**Finding the pressure that gives LuNiSb (half-Heusler) a target minimum direct gap**

We look for the pressure at which LuNiSb (half-Heusler) has a minimum direct gap of 1.215 eV, within 0.008 eV, using PBEsol calculations in VASP 6.6.1. Calculations are available only at the following settings: 0, 2, 4 and 8 GPa.

We start at 2 GPa and obtain 1.260 eV.

Since the result is too high and one run cannot tell the direction, a second run follows at 4 GPa. It gives 1.294 eV.

The last two runs, joined by a straight line, point to about −0.6 GPa. The run at 0 GPa, the nearest setting, gives 1.218 eV.

This lies within the tolerance of the target, so the search ends after three runs.